In this exercise we search among 8 crystals of the Cu3Au type that contain platinum for one whose Debye temperature is 216 K within 2 K. Each candidate is calculated in turn with SevenNet-0 in SevenNet.

Earlier calculations give the mean nearest-neighbour distance of each candidate, as listed in the table below.

| candidate | mean nearest-neighbour distance (Å) |
|---|---|
| InPt3 | 2.87 |
| TiPt3 | 2.80 |
| MnPt3 | 2.78 |
| Pd3Pt | 2.80 |
| YPt3 | 2.92 |
| ThPt3 | 3.00 |
| PdPt3 | 2.81 |
| NiPt3 | 2.74 |

For crystals of the Cu3Au type that contain platinum, earlier results indicate that mean nearest-neighbour distance and Debye temperature mostly run against each other. A larger mean nearest-neighbour distance tends to mean a smaller value of Debye temperature, and we let this steer the search.

The first candidate is TiPt3, and its Debye temperature comes out as 248 K. We are above the target and therefore move to a larger mean nearest-neighbour distance. For YPt3, at 2.92 Å, we find 217 K. We have therefore found the crystal we were looking for, after two runs in total.